# Finding a crystal with a chosen band gap among crystals of two elements

This section searches 8 crystals of two elements for one with a band gap of 4.7 eV. A deviation of 0.1 eV is allowed. Each candidate is calculated separately with HSEsol in VASP. Before these calculations, all structures were relaxed with r2SCAN+D3(BJ).

The following table gives the mean atomic mass of each candidate, which is already known.

```
candidate  structure  mean atomic mass (u)
SnO           P4/nmm                  67.4
MoSe2       P6_3/mmc                  84.6
CuF2            Pbca                  33.8
SnO           Pmn2_1                  67.4
MoTe2         P2_1/m                 117.0
PI5           P4/nmm                 110.9
InSe            C2/m                  96.9
TaSe2       P6_3/mmc                 113.0
```

Earlier results for crystals of two elements show a trend. Those with a higher mean atomic mass mostly have a smaller band gap. We use this to guide the choice.

I started with SnO (P4/nmm). The calculation gives 0.3 eV. This is too low. The next choice is CuF2, which has a lower mean atomic mass of 33.8 u. Its result is 4.7 eV. This crystal meets the target. No further candidates need to be checked.